**Finding the strain along [001] under uniaxial stress that gives BiVO4 (I4_1/amd) a chosen volume per atom**

For BiVO4 (I4_1/amd), the volume per atom should reach 14.004 Å³, give or take 0.005 Å³. The setting varied is the strain along [001] under uniaxial stress, and each run uses LDA in VASP 6.6.1. Runs are available only at the following settings: 0, +0.75, +1.5 and +2.25 %.

The first run, at 0 %, gives 13.936 Å³. At this point the value is too low. We know that stretching a crystal usually gives it more volume. Following that, the next choice is +0.75 %, and the result is 13.971 Å³.

A linear estimate based on the last two runs suggests +1.46 %. Since +1.5 % is the nearest setting available, that is where the next run goes. It gives 14.005 Å³. That is within the tolerance, so the search ends here.